The search covers 9 crystals that contain nitrogen. Target: an effective hole mass of 1.38 mₑ, tolerance 0.04 mₑ. Each candidate is calculated separately with MS2 in VASP. Structures: relaxed in advance with r2SCAN, not with the method used for these values.

Candidate minimum direct gaps from earlier calculations are tabulated below.

```
candidate   structure  minimum direct gap (eV)
Si3Ge3N8         P31c                      4.0
YScGaN3          C2/m                      1.3
YSc4N5           I4/m                      0.9
YScBN3           C2/m                      0.9
Sc5Al2N7         C2/m                      1.3
RbSn2N3O12        R-3                      3.2
Si5GeN8            Pm                      4.7
YScAlN3          C2/m                      1.4
LaHfNO2          Pmma                      1.5
```

Earlier results for crystals that contain nitrogen show that a larger minimum direct gap mostly goes with a larger effective hole mass. This guides the choice among crystals that contain nitrogen.

First run: YScAlN3, giving 0.42 mₑ. Since the value falls short of the target, Si3Ge3N8 is chosen next for its larger minimum direct gap of 4.0 eV. Result: 1.39 mₑ. This crystal satisfies the requirement, so no further candidates are checked. Total: two runs.